We look for a minimum direct gap of 8.283 eV, within 0.200 eV, among 12 crystals of three elements, calculating one candidate at a time with HSE06 in VASP. The structures themselves were relaxed with PBE, not with the method used for the values.

Here are the candidates with their known mean atomic mass:

| candidate | mean atomic mass (u) |
|---|---|
| ZrSi3O8 (C222) | 25.29 |
| PbTiO3 (P4/mbm) | 60.61 |
| Cs2CdCl4 (I4/mmm) | 74.29 |
| ZnGeP2 (I-42d) | 49.99 |
| K2PtBr6 (Fm-3m) | 83.63 |
| Zn6TeSe5 (P3m1) | 76.23 |
| SiGeO4 (C222_1) | 27.45 |
| TiGeO3 (cubic perovskite) | 33.70 |
| ScCuTe2 (P3m1) | 90.93 |
| SrSnO3 (I4/mcm) | 50.87 |
| PbZrO3 (Amm2) | 69.28 |
| SiCO4 (C222_1) | 17.35 |

Among crystals of three elements, a higher mean atomic mass mostly goes with a smaller minimum direct gap, according to earlier results. This helps us choose.

1. First comes ZnGeP2: 2.122 eV.
2. The result is below the target, so we move to a lower mean atomic mass. The crystal ZrSi3O8, at 25.29 u, gives 6.341 eV.
3. Since the value is too low, the next candidate has a lower mean atomic mass: SiCO4 with 17.35 u, giving 8.375 eV.

That matches 8.283 eV closely enough, and we have found our crystal.